At which pressure does the density of Sc2TiBiO6 (R32) come to 5.91 g/cm³, within 0.01 g/cm³? Calculations with PBE in Quantum ESPRESSO 7.5 answer this. Runs are available only at the following settings: 0, 2, 4 and 6 GPa.

The first run, at 0 GPa, gives 5.72 g/cm³. Going to 2 GPa is the natural next step, because the value is too low and pressure raises the density. The run at 2 GPa gives 5.82 g/cm³. From a straight line through the two latest results, the target should be reached at roughly 3.8 GPa. At 4 GPa, the nearest setting available, the result is 5.91 g/cm³. That is within the tolerance, so the search ends here.